Starting from 14 crystals that contain europium, candidates were calculated one by one with PBE+U in VASP to find one with a volume per atom of 12.20 Å³, within 0.80 Å³.

Known values of mean atomic mass for the candidates are listed below.

```
candidate,structure,mean atomic mass (u)
EuIr2C2,Fddd,112
EuPd6Si6,Ibam,74
EuRh2SiP,I4/mmm,83
EuSiAs,Pnma,85
Eu2Ga12Ni,P4/nbm,80
Eu3ReC7,Cmcm,66
EuZnBr4,I4_1/a,89
Eu3In3Bi4,I-43d,164
Li2EuTa2O7,I4/mmm,53
EuCo9Ge2,I4_1/amd,69
EuBe7Au3,R-3c,73
EuMgAg,Pnma,95
EuRh4B4,P4_2/nmc,67
Eu2TmTaO6,Fm-3m,75
```

The choice of the next candidate was guided by earlier results for crystals that contain europium: in these, a higher mean atomic mass was mostly found together with a larger volume per atom.

The first calculation, for EuMgAg, gave a volume per atom of 27.40 Å³. To bring the value down, a lower mean atomic mass was needed. Li2EuTa2O7, with a mean atomic mass of 53 u, came next and gave 12.19 Å³. This crystal satisfied the target within the tolerance, and no further candidates were checked.